## Which biaxial strain in the (0001) plane brings the mean nearest-neighbour distance of AlInO3 (R-3c) to a set value?

At which biaxial strain in the (0001) plane does the mean nearest-neighbour distance of AlInO3 (R-3c) reach 1.9494 Å, within 0.0020 Å? You answer this with MACE-MPA-0 calculations in MACE 0.3.16. You can run the calculation only at -1, 0, +1 and +2 %.

You start at 0 % and obtain 1.9620 Å.

So far the result is too high. We know that stretching a crystal usually moves its atoms apart. This tells us which side to search, and the next run uses -1 %, which gives 1.9502 Å. At -1 % the result, 1.9502 Å, lies within the tolerance. This takes two runs in total.